Among 11 crystals that contain vanadium, we look for one with a formation energy of -0.83 eV/atom ± 0.04 eV/atom. Candidates are calculated one by one with SCAN in VASP 6.6.1.

Each candidate's volume per atom, as found in earlier calculations, is given in the table.

| candidate | structure | volume per atom (Å³) |
|---|---|---|
| V4CN3 | Pm-3m | 8.68 |
| Ta5VN6 | P-6 | 10.96 |
| VPt3 | Cu3Au type | 14.32 |
| HfVWC2 | R3m | 11.83 |
| TiTaVSi6 | P2 | 13.59 |
| Nb5VN6 | P-6 | 11.04 |
| TaVWC2 | R3m | 11.29 |
| TiVN | P4/nmm | 10.93 |
| ScV2BrN2 | P-6m2 | 12.97 |
| VWN2 | Pmm2 | 9.32 |
| TiVSi2 | Pmmm | 13.69 |

Guide: among crystals that contain vanadium, earlier results link a larger volume per atom with a higher formation energy in most cases.

First candidate: V4CN3, with -0.99 eV/atom.

Since the value is too low, the next candidate has a larger volume per atom: VWN2, with 9.32 Å³. Result: -0.81 eV/atom.

This matches the target of -0.83 eV/atom, so this crystal is the one sought. The search ends after two runs.